Search over share of O replaced by S for a target density of ZnO (wurtzite)

We search for the share of O replaced by S that brings the density of ZnO (wurtzite) to 4.18 g/cm³ ± 0.08 g/cm³, using r2SCAN in the unnamed plane-wave code. Calculations are available only at 0, 12.5, 50, 75 and 100 %.

Starting from 0 % gives 5.72 g/cm³. Too high a value from the first run, made at the outermost setting, leaves one side to search. Running 12.5 % next yields 5.49 g/cm³.

A straight line through the two latest results crosses the target at roughly 84 %. With 75 % as the nearest available setting, the run gives 4.47 g/cm³. A straight line through the last two runs reaches the target at about 93 %. The nearest available setting is 100 %, which gives 4.13 g/cm³. This meets the target within the tolerance, which ends the search.

All runs described above are listed below in the order they were made.

\begin{tabular}{lr}
\hline
share replaced (\%) & density (g/cm³) \\
\hline
0 & 5.72 \\
12.5 & 5.49 \\
75 & 4.47 \\
100 & 4.13 \\
\hline
\end{tabular}